For CdF2 (fluorite), runs with PET-OMAD-S in UPET were used to locate the pressure that gives a Young's modulus of 101.44 GPa ± 1.00 GPa. Results exist for the settings 0, 2.5, 5 and 10 GPa only. Intermediate settings were not computed.

Starting at 0 GPa, the value obtained is 78.27 GPa.

A value that is too low at the outermost setting leaves only one direction open. This was the outcome of the first run, and the search continued with 2.5 GPa, which gave 81.97 GPa.

The previous step approached the target without reaching it. A run further on, at 10 GPa, yields 101.34 GPa.

This is within the tolerance, and the search ends here.